## A search among crystals of four elements for a prescribed minimum direct gap

Calculations with mBJ, performed in VASP 6.6.1 for one candidate at a time, are used to find which of 10 crystals of four elements has a minimum direct gap of 7.188 eV to within 0.100 eV. Prior to these calculations, all structures were relaxed with r2SCAN. Known values of the mean atomic mass are listed for each candidate in the table below.

| candidate | mean atomic mass (u) |
|---|---|
| YInCd2O5 (P6_3/mmc) | 56.50 |
| Y2TaNbO8 (P2) | 48.30 |
| Zn2GePb2O8 (C2/m) | 57.37 |
| HfTiSi2O8 (P2) | 34.21 |
| BaAl2SnO6 (I-42m) | 40.60 |
| LaSc5Al2O12 (Cm) | 30.48 |
| RbAlC2O6 (R-3) | 23.25 |
| K2GePbO4 (C2) | 52.75 |
| MgZn2CdS4 (P3m1) | 49.46 |
| CsHgAs3O6 (R3) | 59.48 |

In earlier results for crystals of four elements, the crystals with a higher mean atomic mass mostly have a smaller minimum direct gap. The search makes use of this.

K2GePbO4 is calculated first. Its minimum direct gap is 4.306 eV. The value is below the target. A lower mean atomic mass is therefore sought, and LaSc5Al2O12 (30.48 u) is calculated next, giving 5.047 eV. Since the result is too low, the search moves to a lower mean atomic mass. The candidate RbAlC2O6, whose mean atomic mass is 23.25 u, gives 7.190 eV. Accordingly, this is the crystal sought, and the search is concluded.